## Search among crystals of space group P6_3/mmc that contain nitrogen for a wanted formation energy

Calculations with PBE (GPAW) were run on one candidate after the other to find which of 11 crystals of space group P6_3/mmc that contain nitrogen has a formation energy of -0.9463 eV/atom, with a tolerance of 0.0500 eV/atom.

For reference, the table below lists the volume per atom of all candidates, taken from earlier calculations.

```
candidate  volume per atom (Å³)
ScN                       13.48
AlN                       10.01
HfMo2N3                   10.66
TiCrN2                     9.25
MoN                       10.05
Zr4AlN3                   14.22
WMoN2                     10.14
NbN                       10.84
WN                        10.23
YN                        17.15
Hf4AlN3                   13.83
```

In earlier results for crystals of space group P6_3/mmc that contain nitrogen, a larger volume per atom usually came with a lower formation energy. Candidates were selected with this in mind. For AlN, the first candidate, the result is -1.2322 eV/atom. Since the value is below the target, the next choice is TiCrN2, whose volume per atom is smaller at 9.25 Å³. The result is -0.9129 eV/atom. This crystal is therefore the one sought, and the search ends here.